We seek, among 13 crystals that contain nitrogen, a crystal with an elastic constant C33 of 441.3 GPa. A deviation of 20.0 GPa is accepted. Each candidate is calculated separately with PBEsol, using the unnamed plane-wave code. Earlier calculations give the formation energy for every candidate. The following table lists them.

| candidate | structure | formation energy (eV/atom) |
|---|---|---|
| TiNbCN | I4_1md | -1.22 |
| AlIn3As3N | P3m1 | -0.05 |
| HfTiCN | P4mm | -1.42 |
| Cd2SiGeN4 | I-4 | -0.36 |
| TiMoN | P3m1 | -0.98 |
| ZrTiVN3 | P3m1 | -1.61 |
| ZrTiNb2N4 | P4mm | -1.52 |
| Nb2AlN | P6_3/mmc | -0.83 |
| ZrTi4N5 | I4/m | -1.88 |
| ZnGeN2 | R3m | -0.12 |
| Nb5CN4 | I4/m | -1.09 |
| Hf4CN2 | I-4m2 | -1.37 |
| HfNbV2N4 | P-6m2 | -1.31 |

We draw on earlier results for crystals that contain nitrogen. In these, a higher formation energy usually comes with a lower elastic constant C33. The search is guided accordingly.

We begin with HfTiCN. The result is 568.1 GPa. The result lies above the target. We therefore turn to a crystal with a higher formation energy: TiMoN, at -0.98 eV/atom. Its value is 445.3 GPa. This is the crystal we were looking for.